### Finding a target minimum optical phonon frequency among crystals of two elements

Among 10 crystals of two elements, we look for one whose minimum optical phonon frequency equals 45.9 cm⁻¹ within 6.0 cm⁻¹. MACE calculates the minimum optical phonon frequency at the MACE-MPA-0 level for one candidate at a time.

The following table gives the volume per atom of the candidates, taken from earlier calculations.

| candidate | structure | volume per atom (Å³) |
|---|---|---|
| GaIr3 | Cu3Au type | 14.623 |
| Al3Rh2 | P-3m1 | 15.724 |
| Ge11C | P3m1 | 21.587 |
| GaAs | wurtzite | 23.703 |
| Au2Se3 | Fdd2 | 25.907 |
| Al2O3 | C2/m | 9.657 |
| In3Pd | Immm | 23.401 |
| InPt3 | Cu3Au type | 16.685 |
| NiB | Cmcm | 7.940 |
| Ti3Hg | Cu3Au type | 17.454 |

Earlier results show a trend within crystals of two elements. A larger volume per atom mostly comes with a lower minimum optical phonon frequency, which points to the next candidate.

The first candidate is Al2O3, with a minimum optical phonon frequency of 186.2 cm⁻¹. To bring the value down, we pick a crystal with a larger volume per atom, In3Pd at 23.401 Å³. It gives 46.8 cm⁻¹. This crystal fits the target of 45.9 cm⁻¹, and the search stops here.